Calculations with PBEsol in the unnamed code tell us at which biaxial strain in the (010) plane the mean nearest-neighbour distance of ZnBeTeSe (Pmm2) equals 2.342 Å within 0.002 Å. Only the settings -3, -2, -1 and 0 % are available for a run, and the search stays within them.

At −3 %, the first calculation yields 2.332 Å.

At this point the value is too low. The next run uses −2 %, because stretching a crystal usually moves its atoms apart, and it gives 2.342 Å. This lies within the tolerance, so the search stops after two runs.